A crystal with a set density, sought among crystals of two elements

Which of 16 crystals of two elements has a density of 16.04 g/cm³, within 0.30 g/cm³? Candidates are calculated one after another with PBE, run in ABINIT. The mean atomic mass of each candidate is already known and is listed below.

\begin{tabular}{lrr}
\hline
candidate & structure & mean atomic mass (u) \\
\hline
CoCu & NiAs type & 61.2 \\
MgH2 & rutile & 8.8 \\
CoIr & NiAs type & 125.6 \\
AlH3 & R-3c & 7.5 \\
Ge3Sn & P3m1 & 84.1 \\
HfO2 & rutile & 70.2 \\
SiO2 & P3\_221 & 20.0 \\
WSi2 & P6\_222 & 80.0 \\
BP & zinc blende & 20.9 \\
SiC & R3m & 20.0 \\
Si2Ge & P3m1 & 42.9 \\
CdSe & zinc blende & 95.7 \\
SiGe & I-4m2 & 50.4 \\
Si7C & P-43m & 26.1 \\
ZrN & rock salt & 52.6 \\
SnO2 & fluorite & 50.2 \\
\hline
\end{tabular}

Among crystals of two elements, a higher mean atomic mass has mostly gone with a higher density in earlier results. The choice is guided by this.

First candidate: SiC. Result: 3.18 g/cm³.

Too low. Next comes CoIr, whose mean atomic mass is higher (125.6 u). Result: 16.11 g/cm³.

The target of 16.04 g/cm³ is met by this crystal. The search is complete after two runs.